Reaching a set strain normal to the plane in TiWSiC (R3m) by changing the biaxial strain in the (0001) plane

For TiWSiC (R3m), which biaxial strain in the (0001) plane brings the strain normal to the plane to -2.635 %, within 0.300 %? We calculate it with PBEsol, using SIESTA. Only -2.4, -1.2, +1.2 and +2.4 % are possible settings for a run here.

Run one, at -1.2 %: 1.336 %. So far the result is too high. The physics helps here: a crystal that is stretched in a plane usually gets thinner across it. Following that, we run +1.2 % and obtain -1.313 %. Fit a straight line to the last two results and the target lands at roughly +2.4 %. At +2.4 %, the nearest setting, we get -2.609 %. The result matches -2.635 % within the tolerance, which ends the search after three runs.

For reference, the table collects all runs from above in the order they were carried out.

| strain (%) | normal strain (%) |
|---|---|
| -1.2 | 1.336 |
| 1.2 | -1.313 |
| 2.4 | -2.609 |